On the strain along [0001] under uniaxial stress required for a given transverse strain of AlGa3Sb4 (R3m)

This problem asks for the strain along [0001] under uniaxial stress that brings the transverse strain of AlGa3Sb4 (R3m) to -0.286 %, within 0.030 %. Each run is an r2SCAN+D3(BJ) calculation in VASP. Calculations can be carried out only at the following settings: -2, -1, +1 and +2 %.

A first run is made at -1 %. It gives 0.205 %.

It is known that a crystal that is stretched in one direction usually shrinks across it. As the value so far is too high, the next setting lies on the side this indicates, and the run at +1 % gives -0.180 %.

Taking the last two runs and assuming a straight line, the target is expected near +1.6 %. The nearest possible setting is +2 %, and it gives -0.353 %.

Since +1 % and +2 % are adjacent settings whose results enclose the target of -0.286 %, and neither lies within the tolerance, no suitable setting exists. The best available is +2 %, giving -0.353 %. A linear estimate between the two results puts the target at about +1.6 %.